Search among crystals of two elements for a target longitudinal speed of sound

The question is which of 12 crystals of two elements has a longitudinal speed of sound of 3.27 km/s, within 0.20 km/s. The longitudinal speed of sound is calculated with PBEsol in GPAW, one candidate at a time. Known values of the mean nearest-neighbour distance from earlier calculations are listed for all candidates.

```
candidate	structure	mean nearest-neighbour distance (Å)
HgS	wurtzite	2.551
Fe3Ge2	P-6m2	2.352
ZrO2	I4_1/amd	2.061
InF3	R-3c	2.079
OsPb	P2_13	2.743
YN	rock salt	2.424
CuPt	P4/mmm	2.631
ZnO	wurtzite	1.970
BaSi2	P6/mmm	2.729
ZrAs	rock salt	2.700
CsBr	rock salt	3.600
NiSi2	fluorite	2.340
```

For crystals of two elements, earlier results link the mean nearest-neighbour distance to the longitudinal speed of sound. A larger mean nearest-neighbour distance mostly means a lower longitudinal speed of sound. Candidates are chosen accordingly. The search starts with CsBr. The calculated longitudinal speed of sound is 2.31 km/s. Since the value is too low, OsPb follows. Its mean nearest-neighbour distance of 2.743 Å is smaller. The calculation gives 3.37 km/s. This is the crystal looked for. The search concludes.